The target was an elastic constant C12 of 186.0 GPa, within 5.0 GPa, among 16 crystals that contain silver. Each candidate was calculated separately with PBEsol in the unnamed plane-wave code. Earlier calculations had already given the formation energy of every candidate. These values were as follows.

```
candidate	formation energy (eV/atom)
Na2Ag2TeSe (P4mm)	-0.549
CuAg2Ru (P3m1)	0.289
AgMo3 (Pm-3n)	0.366
NiCu2Ag (P4/mmm)	0.136
TiAg3 (P4/mmm)	0.024
ZnAg2GeTe4 (I-4)	-0.123
In2Ag2SnSb (P-4m2)	0.001
CuAgBr2 (P3m1)	-0.332
TiTaAg2 (P-6m2)	0.205
CuAg3Ge4P4S4 (R3m)	-0.133
Cu2AgRu (I-4m2)	0.462
Cu3Ag3Sn2 (P-6m2)	0.042
InNi2Ag (Heusler)	-0.010
CuAgSn (R-3m)	0.059
AlAg2BS4 (I-4)	-0.530
Cu2AgPt (P4mm)	-0.009
```

Earlier results for crystals that contain silver had shown that those with a higher formation energy mostly had a higher elastic constant C12. This guided the choice of candidates.

Calculation began with InNi2Ag, whose elastic constant C12 came out at 155.0 GPa. Since the value was below the target, the search moved to a higher formation energy with NiCu2Ag, at 0.136 eV/atom, which gave 135.6 GPa. Against the rule of thumb, the result for NiCu2Ag lay further from the target than before. The formation energy thus did not account for everything, and the search proceeded. Since the value was below the target, the search moved to a higher formation energy with AgMo3, at 0.366 eV/atom, which gave 148.8 GPa. The value lay below the target. Cu2AgRu, with a higher formation energy of 0.462 eV/atom, was calculated next and gave 183.2 GPa. This was the crystal that had been looked for, and the search ended.